The minimum direct gap of 10 films with (0001) faces is computed candidate by candidate at the PBEsol level in Quantum ESPRESSO 7.5 until a value of 0.601 eV within 0.100 eV is obtained. Below, the candidates are given with the mean nearest-neighbour distance known from earlier calculations.

| candidate | crystal structure | film | mean nearest-neighbour distance (Å) |
|---|---|---|---|
| Te(0001) | P3_121 | 11.9 Å | 3.05 |
| Si3F(0001) | – | 10 Å, H-capped, F at the surface | 1.98 |
| Al2O3(0001) | P3_121 | 5.5 Å | 1.70 |
| Bi2O3(0001) | R-3c | 9.2 Å | 2.20 |
| InCu3O2(0001) | R-3m | 6.5 Å | 1.92 |
| Y2O3(0001) | R-3c | 10.0 Å | 2.16 |
| LiNbO3(0001) | R-3 | 18.9 Å | 1.93 |
| Si15P2N18(0001) | – | 7 Å, P at the surface | 1.71 |
| Sr3AlN3(0001) | P6_3/m | 5.3 Å | 2.15 |
| CaCd2Sb2(0001) | – | 8 Å, Cd at the surface | 2.84 |

In previous results for films with (0001) faces, the mean nearest-neighbour distance and the minimum direct gap tend to move in opposite directions, so a larger mean nearest-neighbour distance is taken to indicate a smaller minimum direct gap when candidates are selected.

Calculation of the first candidate, InCu3O2(0001), gives 0.880 eV. Since this result is too high, a crystal with a larger mean nearest-neighbour distance is selected next: Si3F(0001), with 1.98 Å, which gives 0.929 eV. The result for Si3F(0001) moves away from the target, contrary to the rule of thumb, indicating that mean nearest-neighbour distance alone does not determine the outcome. The search is continued. A larger mean nearest-neighbour distance is sought next because the value is too high, and Sr3AlN3(0001), with a mean nearest-neighbour distance of 2.15 Å, gives 0.752 eV. Linear estimation based on the last two results indicates a mean nearest-neighbour distance of roughly 2.30 Å. The candidate nearest to this, Bi2O3(0001) at 2.20 Å, results in 1.992 eV. This result for Bi2O3(0001) runs counter to the rule of thumb, so the mean nearest-neighbour distance cannot be the sole determining factor. The search continues with the remaining candidates. As the result is too high, CaCd2Sb2(0001) is calculated next, its mean nearest-neighbour distance of 2.84 Å being larger. It yields 0.644 eV. This crystal is therefore the one sought, and the search was ended after five runs.